A target electron affinity among films that contain nitrogen

Among 14 films that contain nitrogen, we look for one with an electron affinity of 4.210 eV, to within 0.050 eV. Candidates are calculated one after another with r2SCAN in the unnamed code. The crystal structures had been relaxed with PBE beforehand.

Previous calculations provide the band gap of all candidates. They are collected in the following table.

| candidate | crystal structure | film | band gap (eV) |
|---|---|---|---|
| Al5P3N2(11-20) | R3m | 7.2 Å | 1.90 |
| GaIn2As2N(100) | Imm2 | 5.9 Å | 0.91 |
| ScAlIn2N4(010) | Cm | 6.9 Å | 1.56 |
| ZnSnN2(100) | Pca2_1 | 8.9 Å | 0.25 |
| GaIn3N4(010) | Cm | 8.7 Å | 0.73 |
| AlGaIn3Sb3N2(010) | Cm | 8.0 Å | 0.60 |
| In4P3N(11-20) | R3m | 6.1 Å | 0.83 |
| Ga3InN4(010) | Cm | 5.0 Å | 1.09 |
| Sc3Al2N5(010) | Immm | 6.6 Å | 1.36 |
| AlWMo2N4(010) | Cm | 6.2 Å | 0.24 |
| AlIn2As2N(100) | Imm2 | 5.8 Å | 0.31 |
| AlGaIn3As3N2(010) | Cm | 5.8 Å | 0.83 |
| In5AsN4(100) | Imm2 | 3.7 Å | 1.45 |
| AlGaPN(11-20) | R3m | 7.0 Å | 0.92 |

The choice is guided by earlier results for films that contain nitrogen: in these, a larger band gap mostly comes with a smaller electron affinity. We start with AlGaPN(11-20). The result is 4.052 eV. Too low. Next is a crystal with a smaller band gap, namely In4P3N(11-20) (0.83 eV), which gives 4.437 eV. To lower the result, GaIn2As2N(100) is taken next, with a larger band gap of 0.91 eV. It gives 4.181 eV. The result is within the tolerance, so this is the crystal that was looked for.